Our task is to find the biaxial strain in the (0001) plane at which GaInS3 (R3c) has an in-plane stress of -6.50 GPa, within 0.60 GPa. We shall do this by running r2SCAN calculations in the unnamed plane-wave code. Runs are possible at -3, -1.5, +1.5 and +3 %, and at no other settings in between or beyond these.

A first run at +3 % returns 4.96 GPa. With the value currently too high, we can use the fact that more stretching needs more tensile stress. This points us to -1.5 %, which gives -2.92 GPa. A linear estimate from the last two runs points to about -3.5 %. The nearest setting we can use is -3 %, and it gives -6.11 GPa. This is within the tolerance, so the search ends here.

Here, in order, is the full list of runs that we have just worked through.

```
strain (%)  in-plane stress (GPa)
3                            4.96
-1.5                        -2.92
-3                          -6.11
```